## Lattice parameter b of Ta2O5 (Cmmm) as a function of share of O replaced by N

Calculations with GPAW at the LDA level are used to find the share of O replaced by N at which Ta2O5 (Cmmm) has a lattice parameter b of 12.9692 Å ± 0.0100 Å. No runs are provided outside the set 0, 5, 10 and 20 %.

The first run, at 0 %, gives 12.8987 Å.

10 % is run second. The first run used an extreme setting and gave too low a value, which leaves only settings on one side. The value for 10 % is 13.0551 Å.

A linear estimate based on the last two runs gives 4.5 %. The closest available setting is 5 %. It yields 12.9754 Å.

With 12.9754 Å at 5 %, the target of 12.9692 Å is met after three runs.